# Target in-plane stress for SiC (P6_3mc): search over biaxial strain in the (0001) plane

Using LAMMPS with Vashishta, we vary the biaxial strain in the (0001) plane for SiC (P6_3mc) until its in-plane stress comes to -3.780 GPa, within 0.700 GPa. Runs are possible only at -1.5, -0.75, +0.75 and +1.5 %, so the answer is limited to these settings.

The search begins at +0.75 %, which gives 3.335 GPa.

So far the result is too high. It is known that more stretching needs more tensile stress. This points to -0.75 % as the next setting, which yields -3.491 GPa.

That meets the target of -3.780 GPa within the tolerance. The search ends after two runs.